Search for a target volume per atom among crystals that contain indium

Which of 13 crystals that contain indium has a volume per atom of 13.2 Å³, to within 0.6 Å³? The volume per atom is obtained candidate by candidate from SevenNet-0 calculations in SevenNet.

The table below lists the candidates together with their known mean atomic mass.

| candidate | mean atomic mass (u) |
|---|---|
| In2CuAg4Pd (Pmm2) | 104 |
| Ga2In3Sb2As3 (R3m) | 95 |
| Ga4InSb2As3 (Cm) | 86 |
| LuAlIn2O6 (P4/mmm) | 53 |
| InNiAu2 (I-4m2) | 142 |
| AlGaIn2N4 (Ama2) | 48 |
| Al2InBAs4 (Pm) | 60 |
| YInN2 (P4/nmm) | 58 |
| AlInO3 (R-3) | 38 |
| Ga2In3P5 (R3m) | 64 |
| GaIn3O6 (R3) | 51 |
| Ga5InSb3As3 (Cm) | 88 |
| Ga2In3As3N2 (R3m) | 74 |

Earlier calculations on crystals that contain indium indicate that mean atomic mass and volume per atom mostly rise together: a higher mean atomic mass usually accompanies a larger volume per atom. The candidates are chosen accordingly.

1. The first candidate is Ga2In3Sb2As3, with a volume per atom of 29.8 Å³.
2. The value lies above the target. The search therefore moves to AlInO3, with a lower mean atomic mass of 38 u, and obtains 10.9 Å³.
3. Joining the two latest results by a straight line gives a mean atomic mass of roughly 45 u for the target. Among those left, AlGaIn2N4 (48 u) is nearest, and its result is 13.5 Å³.

This crystal thus meets the target of 13.2 Å³ within the tolerance and ends the search after three runs.